At which biaxial strain in the (001) plane does the density of TaRuSi (Ima2) reach 11.451 g/cm³, within 0.010 g/cm³? Calculations with SevenNet-0 in SevenNet are used to find it. The choice of setting is restricted to -1, 0, +1 and +2 %.

The first run, at 0 %, gives 11.601 g/cm³.

Value too high. The correction follows from the fact that stretching a crystal usually lowers its density, so +2 % is run next and gives 11.452 g/cm³. This matches the target within tolerance. Two runs in total.